Which share of Se replaced by S gives WSe2 (single layer) the mean nearest-neighbour distance we want

The question here is at which share of Se replaced by S the mean nearest-neighbour distance of WSe2 (single layer) reaches 2.4199 Å, within 0.0050 Å. We answer it with PET-OMat-S calculations in UPET. The available settings are 0, 33.3, 50, 83.3 and 100 %, and no others can be run.

At 83.3 %, the first calculation gives 2.4332 Å. The value is too high, but one run does not show the direction. We try 33.3 % next and get 2.4756 Å. The last two runs, joined by a straight line, point to about 99 %. So we take 100 %, the closest available setting, which gives 2.4200 Å. The target of 2.4199 Å is met within the tolerance, and the search ends here.